The aim here is to find the pressure at which La3Sc2N5 (C2/m) attains a density of 6.31 g/cm³, to within 0.01 g/cm³. The density is computed with PBEsol in VASP. Calculations are available only at the following settings: 0, 1.5, 3 and 6 GPa.

The search opens with a run at 0 GPa, which gives 6.26 g/cm³. The current value is too low, and the physics offers a clear guide here: pressure raises the density. Following this, the search turns to 3 GPa, where the value is 6.40 g/cm³. The last two runs, joined by a straight line, point to roughly 1.1 GPa. At 1.5 GPa, the closest setting available, the value is 6.33 g/cm³. Between the adjacent settings 0 GPa and 1.5 GPa, the results enclose the target of 6.31 g/cm³, but each lies outside the tolerance, so no setting qualifies. The closest result, 6.33 g/cm³, comes from 1.5 GPa. A linear estimate puts the crossing at about 1.1 GPa.